For GaAlP2 (P-4m2), the question is which strain along [100] under uniaxial stress brings the volume per atom to 20.500 Å³ within 0.020 Å³. Calculations with PBEsol in ABINIT were used to find out. In practice, runs were possible at the following settings and no others: -1.5, 0, +1.5 and +3 %.

The search began with a run at 0 %, giving 20.352 Å³. It is known that stretching a crystal usually gives it more volume. As the result up to this point was too low, this pointed towards +1.5 %, which gave 20.502 Å³. With 20.502 Å³ at +1.5 %, the target is met, and two runs were needed altogether.